## Searching crystals with the cubic perovskite structure for a given band gap

We seek, among 12 crystals with the cubic perovskite structure, one with a band gap of 1.232 eV (tolerance 0.100 eV). Candidates are calculated one by one with rSCAN in Quantum ESPRESSO. The crystal structures had previously been relaxed with r2SCAN.

Each candidate's mean atomic mass is already available and is listed here.

| candidate | mean atomic mass (u) |
|---|---|
| RbCdBr3 | 87.5 |
| BaTiO3 | 46.6 |
| CsCdBr3 | 97.0 |
| KZnF3 | 32.3 |
| BaZrO3 | 55.3 |
| CaTiO3 | 27.2 |
| SrTiO3 | 36.7 |
| YAlO3 | 32.8 |
| CsCdCl3 | 70.3 |
| CsNbS3 | 64.4 |
| CaHfO3 | 53.3 |
| CsNbO3 | 54.8 |

We are guided by earlier results for crystals with the cubic perovskite structure: where the mean atomic mass is higher, the band gap is mostly smaller.

Starting with YAlO3, the calculated band gap is 3.425 eV.

Above target, so the next candidate has a higher mean atomic mass. This is CsCdCl3, at 70.3 u, giving 2.259 eV.

Since the value exceeds the target, we choose a higher mean atomic mass: RbCdBr3 (87.5 u), which gives 1.182 eV.

This crystal therefore meets the requirement, which ends the search.